Problem: find the pressure at which the lattice parameter c of AlBN2 (Amm2) reaches 5.0060 Å within 0.0010 Å. The lattice parameter c is calculated with vdW-DF-cx in SIESTA. Calculations are available only at the following settings: 0, 1, 2 and 4 GPa.

A first calculation at 0 GPa returns 5.0141 Å. The current result is too high, and pressure usually shortens the lattice parameters. The search therefore moves to 2 GPa. Result: 5.0030 Å. From the last two runs a linear estimate gives about 1.5 GPa, so the next run is at 1 GPa, the nearest setting to it. It returns 5.0083 Å. None of the available settings gives a result within the tolerance of the target value. The results for 1 GPa and 2 GPa, which are neighbours, enclose 5.0060 Å. The closer one belongs to 1 GPa and amounts to 5.0083 Å. Linear interpolation places the target at about 1.4 GPa.